## The density of crystals that contain zinc and the choice of a candidate

Here the task is to find, among 8 crystals that contain zinc, a crystal with a density of 2.867 g/cm³, within 0.100 g/cm³. The density is calculated in UPET with PET-OMat-S, candidate by candidate. The search can draw on the mean atomic mass of each candidate, already known and given in the table below.

```
candidate      structure  mean atomic mass (u)
Mg10ZnPb           P-62m                 42.97
Mg7Zn2CdSe4S6         P1                 46.08
ZnNiCuPd           F-43m                 73.51
Zn8Te3SeS4          P3m1                 69.57
Zn2HgTe2S           P3m1                103.10
ZnSnN2                Pm                 53.03
MgZn3C4N8             C2                 23.78
MgZn2CdSe4         P-42m                 72.92
```

For crystals that contain zinc, previous results indicate that the density is mostly higher where the mean atomic mass is higher. The search uses this to select candidates. For Mg7Zn2CdSe4S6, the first candidate, the calculated density is 3.165 g/cm³. This is too high, so a crystal with a lower mean atomic mass comes next: Mg10ZnPb, with a mean atomic mass of 42.97 u. It gives 3.157 g/cm³. The result is too high. The next candidate therefore has a lower mean atomic mass: MgZn3C4N8, at 23.78 u, which gives 2.864 g/cm³. It is thus the crystal that was looked for.